Which of 12 crystals that contain gallium has a minimum direct gap of 1.538 eV, within 0.090 eV? The minimum direct gap is calculated for one candidate at a time, with PBE in GPAW 26.7.0. Relaxation of the crystal structures had been carried out with PBEsol in advance.

The following table gives the known mean atomic mass of each candidate.

| candidate | structure | mean atomic mass (u) |
|---|---|---|
| ScAlGa2S6 | R3 | 40.37 |
| AlGaInN3 | Cmc2_1 | 42.26 |
| AlGaIn4N6 | Cm | 53.34 |
| Ga4InN5 | I-4 | 46.37 |
| Al2Ga2SbAs3 | Fmm2 | 67.49 |
| Al2GaAs2P | Imm2 | 50.75 |
| GaAlN2 | Pmc2_1 | 31.18 |
| Al2Ga3N5 | Imm2 | 33.32 |
| Y2GaInO6 | P-6m2 | 45.83 |
| YGaO3 | C2/m | 41.33 |
| Lu2GaInO6 | P-6m2 | 63.05 |
| MgSc2Ga2CdO8 | Pm | 35.29 |

Earlier results for crystals that contain gallium show that those with a higher mean atomic mass mostly have a smaller minimum direct gap. This was used to guide the choice of candidates.

First, GaAlN2 is calculated, giving a minimum direct gap of 3.051 eV. A crystal with a higher mean atomic mass is required, as the last value is too high. Al2GaAs2P, whose mean atomic mass is 50.75 u, yields 1.547 eV. The target 1.538 eV is thereby met, so this crystal was taken as the one looked for.